So here's the problem: of 10 crystals of space group Cm that contain phosphorus, which one has a Debye temperature of 502.8 K, to within 10.0 K? We'll compute the Debye temperature one candidate at a time, with MACE-MPA-0 in MACE 0.3.16. We start with the mean atomic mass, which is known for all of them.

```
candidate	mean atomic mass (u)
Nb4AsP3	67.43
Al5GaP3N3	28.30
Al2Ga2InAs2P3	55.10
Ga2In4As5P	83.69
Na4Mg4SbP3	33.66
Al4SbAsP2	45.82
Al12BiSb4AsP6	53.36
Sc2AlGa3P3N3	38.42
Ga12BiSb4AsP6	74.73
In12BiSb4AsP6	97.28
```

We can lean on what is known for crystals of space group Cm that contain phosphorus. There, those with a higher mean atomic mass have mostly shown a lower Debye temperature, and this guides the choice.

We start with Ga2In4As5P, and its Debye temperature comes out at 244.0 K.

The result is below the target, so we pick a crystal with a lower mean atomic mass, namely Al5GaP3N3 at 28.30 u, and get 503.4 K.

This result falls within the tolerance, which makes this crystal the one being looked for.